Finding a crystal with a chosen mean nearest-neighbour distance among crystals of four elements

Which of 12 crystals of four elements has a mean nearest-neighbour distance of 2.604 Å, within 0.030 Å? The mean nearest-neighbour distance is calculated with r2SCAN+D3(BJ) in GPAW, one candidate at a time.

The following table gives the known mean atomic mass of each candidate.

| candidate | mean atomic mass (u) |
|---|---|
| NbMoTeSe3 (P3m1) | 92 |
| TaNbTe2Se2 (P3m1) | 114 |
| Si3GeC2O4 (C2) | 24 |
| NbW3Se3S5 (Pm) | 87 |
| AlGa3As2P2 (Cm) | 56 |
| InB5P3N3 (P3m1) | 25 |
| Al2CdSnO6 (P-3m1) | 38 |
| Li4Al3GaC4 (P-43m) | 19 |
| ZrSn3Se4S4 (P-3m1) | 74 |
| Ga5In3Te3Se5 (P3m1) | 92 |
| CdCu2SnO4 (I4mm) | 53 |
| Ca2H2BrCl (P4mm) | 33 |

Among crystals of four elements, a higher mean atomic mass mostly goes with a larger mean nearest-neighbour distance, according to earlier results. This helps us choose the next candidate.

Our first choice is Ca2H2BrCl, which gives 2.510 Å.

The result is below the target. The next candidate should have a higher mean atomic mass, so we take Al2CdSnO6 (38 u) and obtain 1.902 Å.

The result for Al2CdSnO6 moved away from the target, against the rule of thumb. So the mean atomic mass is not all that counts, and we continue. We are below the target, so we move to NbMoTeSe3, with a higher mean atomic mass of 92 u. Its result is 2.594 Å.

The result fits the target of 2.604 Å, so this is the crystal we wanted. In all, the search took three runs.